For InN (zinc blende), the question is which strain along [111] under uniaxial stress gives a transverse strain of -0.205 %, with a tolerance of 0.050 %. The runs use PBE in GPAW 26.7.0. Calculations are available only at -2, -1, +1 and +2 %.

The calculation at +2 %, the first in the series, gives -0.454 %. So far the value is too low. It is known that a crystal that is stretched in one direction usually shrinks across it, and this points to -1 % as the next setting. The calculation there gives 0.245 %.

The last two runs, joined by a straight line, point to about +0.9 %. The nearest setting on offer is +1 %. It gives -0.234 %. That is close enough to the target of -0.205 %, and the search stops here.